Suppose we need NaPTeSe (P3m1) with a lattice parameter a of 4.55 Å, within 0.01 Å. Which pressure achieves this? Calculations with PBE+D3 in SIESTA will tell. Calculations are available only at the following settings: 0, 1.5, 3 and 4.5 GPa.

The first run, at 4.5 GPa, gives 4.40 Å.
So far the result is too low. We know that pressure usually shortens the lattice parameters. Following that, the next run uses 3 GPa and yields 4.44 Å.
From a linear estimate based on the last two results, the target lies near −1.1 GPa. At 0 GPa, the closest setting, the result is 4.55 Å.
With this result inside the tolerance, the search ends after three runs.

Below, the runs just described are set out in the order they were performed.

\begin{tabular}{lr}
\hline
pressure (GPa) & a (Å) \\
\hline
4.5 & 4.40 \\
3 & 4.44 \\
0 & 4.55 \\
\hline
\end{tabular}